This section locates, by r2SCAN+rVV10+SOC calculations in the unnamed plane-wave code, the biaxial strain in its plane for which the minimum direct gap of PbO (single layer) equals 3.225 eV within 0.020 eV. Calculations are available only at 0, +0.75, +1.5 and +3 %.

Starting at +3 %, we obtain 2.742 eV. Because the first run, at the end of the range, produced a value below the target, the search continued on the only side left. The run at +0.75 % gave 3.083 eV. A straight line through the last two runs reaches the target at about -0.19 %. The nearest available setting, 0 %, gives 3.213 eV. The target of 3.225 eV is thus met within the tolerance, and the search stops here.

The table below lists every run described above, in chronological order.

| strain (%) | minimum direct gap (eV) |
|---|---|
| 3 | 2.742 |
| 0.75 | 3.083 |
| 0 | 3.213 |